The runs below search for the strain along [010] under uniaxial stress that gives AuPdSn8 (C222) a transverse strain of 0.32 %, allowing 0.06 % either way. They were done with MACE-MPA-0 in MACE 0.3.16. The settings covered by the runs are -1.6, -0.8, +0.8 and +1.6 %. No other settings can be checked with this data.

The first run, at -1.6 %, gives 0.60 %. The current value is too high, and a crystal that is stretched in one direction usually shrinks across it. The search therefore moves to +0.8 %, which gives -0.31 %. The last two runs define a straight line that meets the target at about -0.86 %. The nearest setting available is -0.8 %, where the calculation gives 0.29 %. Since this falls within the tolerance, the search is complete.